For H4C9N2O (C2/m), we look for the biaxial strain in the (010) plane that gives a density of 1.661 g/cm³ within 0.006 g/cm³, using r2SCAN+D3(BJ) calculations in the unnamed plane-wave code. We restrict the calculations to the settings -2, -1, 0, +1 and +2 %, since the setup admits no others.

At 0 %, the first calculation yields 1.694 g/cm³.

So far the value is too high. We know that stretching a crystal usually lowers its density. The next run therefore uses +2 % and returns 1.634 g/cm³.

The last two runs define a line that meets the target at roughly +1.1 %. We take the nearest setting, +1 %, and get 1.665 g/cm³.

With this result inside the tolerance around the target of 1.661 g/cm³, the search concludes after three runs.